Share of Zn replaced by Hg as a control parameter for the shear modulus of MgZnO2 (P-4m2)

Calculations at the MACE-MPA-0 level with MACE were used to find the share of Zn replaced by Hg for which the shear modulus of MgZnO2 (P-4m2) equals 25 GPa to within 1 GPa. Only the settings 0, 33.3, 66.7 and 100 % could be sampled in the calculations.

The first calculation, performed at 33.3 %, yielded 36 GPa.

As the result exceeded the target and one run does not indicate the direction, a second calculation was performed at 0 %, yielding 44 GPa.

A linear estimate from the previous two runs suggests 79 %. Accordingly, 66.7 % was chosen as the nearest available setting, yielding 31 GPa.

Linear estimation from the last two runs gives approximately 97 %. The calculation was therefore performed at 100 %, the nearest setting available, and gave 25 GPa.

The target of 25 GPa is thus met within the tolerance, and the search was concluded after four runs.